At what share of Sb replaced by As does the lattice parameter c of BaMg2Sb2 (P-3m1) reach 7.6634 Å, within 0.0200 Å? To be settled by PET-OMAD-S calculations in UPET 0.3.1. Only 0, 25, 50, 75 and 100 % can be run, and nothing else is available.

Starting at 25 % gives 7.9797 Å. Too high so far, and one run does not show which way to move. Second run at 0 %: 8.0707 Å. Since the last step went away from the target, the next run is at 50 %, on the other side. It gives 7.8737 Å.

Not there yet, though the trend is right. The run at 75 % gives 7.7795 Å. Moving on in the same direction to 100 %, since the last step fell short, gives 7.6744 Å. Inside the tolerance, so search finished. Total: five runs.

All runs described above are listed below in the order in which they were made.

| share replaced (%) | c (Å) |
|---|---|
| 25 | 7.9797 |
| 0 | 8.0707 |
| 50 | 7.8737 |
| 75 | 7.7795 |
| 100 | 7.6744 |